The aim is to find the biaxial strain in the (001) plane at which the strain normal to the plane of TiO2 (I4_1/amd) reaches 2.6 %, within 0.2 %. Calculations with PET-OMat-S in UPET 0.3.1 answer this. Each calculation must use one of the settings -1.6, -0.8, +0.8 and +1.6 %. Settings outside this list are not available.

The initial setting is +0.8 %. It gives -1.1 %. The value obtained so far was too low. It is known that a crystal that is stretched in a plane usually gets thinner across it. The next run therefore used -0.8 %, on the side this points to. It gave 1.2 %. A straight line through the last two runs reaches the target at about -1.77 %. The nearest available setting is -1.6 %, which gives 2.5 %. This value is within the tolerance. The search ends after three runs.